Among 10 crystals that contain cadmium, the aim is to find one with a density of 12.51 g/cm³, within 0.20 g/cm³. The density is calculated with PBE in VASP 6.6.1, one candidate at a time. The table below lists the candidates together with their mean atomic mass, which is already known.

| candidate | mean atomic mass (u) |
|---|---|
| ZnCdPt2F12 (P-1) | 49.75 |
| Mg2Zn3CdSe3S3 (P31m) | 57.52 |
| Cd5Se3S2 (I-4m2) | 86.31 |
| ZnCdSi2O6 (R3) | 33.00 |
| CdHg4TeS4 (R3m) | 117.06 |
| GdCdHgPt (F-43m) | 166.33 |
| Cd5Te2S3 (I-4m2) | 91.34 |
| CdAuSb (half-Heusler) | 143.71 |
| Zn3Cd (I4/mmm) | 77.14 |
| BeCdO2 (P3m1) | 38.36 |

In crystals that contain cadmium, the density has mostly increased with the mean atomic mass in earlier results. The search relies on this tendency when choosing candidates.

The calculation begins with Cd5Te2S3 and yields 5.08 g/cm³. The result is below the target. Moving to a higher mean atomic mass leads to GdCdHgPt, whose mean atomic mass is 166.33 u. The calculation gives 12.63 g/cm³. This is the crystal that was looked for. No further candidate needs to be examined.